I go through 11 crystals that contain lead one by one, calculating the effective electron mass with PBEsol in GPAW, until one is within 0.01 mₑ of 0.16 mₑ. Before these calculations I had relaxed all crystal structures with r2SCAN. The minimum direct gap of every candidate is known from earlier calculations. I list them here.

\begin{tabular}{lr}
\hline
candidate & minimum direct gap (eV) \\
\hline
TlPbI3 (cubic perovskite) & 1.3 \\
SnPbI2F2 (P4mm) & 1.7 \\
HfPbO3 (cubic perovskite) & 2.4 \\
Zr2SnPb3O9 (Amm2) & 2.8 \\
Cd2PbSe3 (P3m1) & 0.9 \\
CdPbS2 (P3m1) & 1.8 \\
MgPb4Se2S3 (Cm) & 1.0 \\
SnPbCl2F2 (P4mm) & 3.0 \\
ZrSnPb2O6 (Pmm2) & 2.7 \\
CdPbTe2 (P3m1) & 1.3 \\
CsPbI3 (cubic perovskite) & 1.3 \\
\hline
\end{tabular}

For crystals that contain lead, earlier results suggest that the effective electron mass is mostly larger where the minimum direct gap is larger. I pick candidates on that basis.

The first crystal I calculate is ZrSnPb2O6, with an effective electron mass of 0.35 mₑ. Too high, so next a crystal with a smaller minimum direct gap: TlPbI3, at 1.3 eV. It gives 0.16 mₑ. This crystal meets the target of 0.16 mₑ, and the search is over.